### Finding the strain along [001] under uniaxial stress that gives Li6BrClO2 (P4/mmm) the wanted maximum zone-centre phonon frequency without LO shift

The task is to find the strain along [001] under uniaxial stress at which the maximum zone-centre phonon frequency without LO shift of Li6BrClO2 (P4/mmm) reaches 528.3 cm⁻¹, within 0.9 cm⁻¹. We answer this with PBE calculations in VASP. Calculations are limited to this set: 0, +1.2, +2.4 and +3.6 %.

The first setting is +2.4 %, which gives 533.6 cm⁻¹. We are above the target and do not yet know which way to go, so we also run at +1.2 %. That gives 539.6 cm⁻¹.

A straight line through the last two runs reaches the target at about +3.5 %. The nearest setting available is +3.6 %, which gives 528.2 cm⁻¹. This is within the tolerance of the target, so the search stops here.